# Finding the biaxial strain in the (100) plane at which ZrHfTi2O8 (C222) reaches a wanted in-plane stress

We look for the biaxial strain in the (100) plane at which ZrHfTi2O8 (C222) has an in-plane stress of 2.9 GPa (to within 0.4 GPa), using PBE in VASP 6.6.1. Runs can be performed at -2, -1, +1 and +2 %, but not at any intermediate setting.

Our first run is at +2 % and gives 3.8 GPa. The result so far is too high. Since more stretching needs more tensile stress, we move to −1 %, which gives −1.9 GPa. We narrow the range between −1 % and +2 % with a run at +1 %, which gives 1.9 GPa. No available setting meets the tolerance. The neighbours +1 % and +2 % bracket the target of 2.9 GPa, and +2 % comes closest at 3.8 GPa. Linear interpolation puts the target near +1.5 %.